## Biaxial strain in the (0001) plane and the density of NaBeSb (P6_3/mmc)

This search looked for the biaxial strain in the (0001) plane that brought the density of NaBeSb (P6_3/mmc) to 3.79 g/cm³, within 0.01 g/cm³, using PBEsol calculations in VASP 6.6.1. The settings open to the runs were limited to -2.4, -1.6, -0.8 and 0 %.

The search began at -1.6 %, which gave 3.84 g/cm³. The last value was too high. The next setting, -0.8 %, was taken from the side indicated by the fact that stretching a crystal usually lowers its density, and the run gave 3.80 g/cm³. This met the target within the tolerance. In all, two runs were made.